Among 13 crystals of space group R-3m that contain tungsten, we look for one whose elastic constant C11 lies within 9 GPa of 261 GPa. The calculations use UPET 0.3.1 at the PET-OMat-S level, one candidate at a time. Each candidate's formation energy has already been calculated. The values are summarised in the table below.

| candidate | formation energy (eV/atom) |
|---|---|
| TiW4 | −0.092 |
| Ti2CrWC4 | −0.405 |
| CoAgW4 | 0.775 |
| Ta4W3 | 0.302 |
| In2FeCu4W | 0.362 |
| TaW6Mo | −0.055 |
| Zr2Nb2WC5 | −0.539 |
| TaNbW2Mo4 | −0.114 |
| HfW4C5 | −0.027 |
| CoCuW4 | 0.884 |
| Ta2W4Mo | −0.118 |
| MnW3 | 0.102 |
| NbWSi2 | 0.154 |

The choice of candidate is guided by earlier results for crystals of space group R-3m that contain tungsten: in these, the formation energy and elastic constant C11 mostly move in opposite directions, so a higher formation energy points to a lower elastic constant C11.

We begin with HfW4C5, which gives 465 GPa. The result lies above the target. We therefore move to a higher formation energy and try CoCuW4 (0.884 eV/atom), which gives 264 GPa. This crystal meets the target of 261 GPa, which concludes the search after two runs.